# Minimum direct gap of InAlN2 (P3m1) as a function of strain along [0001] under uniaxial stress

We determine, with HSE06@PBE in GPAW 26.7.0, the strain along [0001] under uniaxial stress at which InAlN2 (P3m1) attains a minimum direct gap of 1.967 eV to within 0.007 eV. The underlying crystal structures were obtained by relaxation with PBEsol. The accessible settings are restricted to 0, +0.5, +1 and +1.5 %.

At +0.5 %, the result is 2.008 eV. This is too high, and one run does not show the direction, so a second run follows at +1.5 %. It gives 1.914 eV. The last two results, joined by a straight line, meet the target near +0.94 %. At +1 %, the closest available setting, the value is 1.962 eV. This meets the target of 1.967 eV within tolerance, ending the search after three runs.

Below, each run is listed in the order in which it was made.

| strain (%) | minimum direct gap (eV) |
|---|---|
| 0.5 | 2.008 |
| 1.5 | 1.914 |
| 1 | 1.962 |